### Search over biaxial strain in the (0001) plane for a target Poisson's ratio of Al2InN3 (P3m1)

The Poisson's ratio of Al2InN3 (P3m1) should reach 0.32 within 0.01. The biaxial strain in the (0001) plane is varied to find the point. Method: PBEsol, program: Quantum ESPRESSO. The choice is limited to -3, -1.5, 0, +1.5 and +3 %. Runs at other settings are not possible.

Run 1, at 0 %: 0.29. Below target. With one point the trend is unknown, so +1.5 % is tried next. Result: 0.27. The last step went the wrong way. The next run is at -1.5 %, on the other side. It gives 0.30. Drawing a straight line through the two latest runs points to about -3.5 %. So the next run is at -3 %, which gives 0.32. This is close enough. The search is complete after four runs.